Which pressure gives AlGa2N3 (P3m1) the band gap we want?

I want the band gap of AlGa2N3 (P3m1) to come to 3.85 eV, within 0.02 eV, and I search for the pressure that achieves this with HSE06@PBE calculations in GPAW. For the structures themselves I relied on a prior relaxation with PBEsol. Runs are available at 0, 3, 6, 9 and 12 GPa and at no other setting.

I start at 0 GPa and get 3.69 eV. Too low on the first run, at a setting that cannot be pushed further: so the remaining candidates all lie on one side. The next run uses 3 GPa and gives 3.81 eV.

I keep going the same way, to 9 GPa, since the last step was right but too short. It yields 4.03 eV. 3 GPa and 9 GPa enclose the target, so 6 GPa comes next. It gives 3.92 eV. The search ends without a match. The target of 3.85 eV lies between the results for 3 GPa and 6 GPa, which are neighbours, yet both miss the tolerance. I report 3 GPa as the closest, with 3.81 eV. Interpolating linearly between the two gives about 4.1 GPa.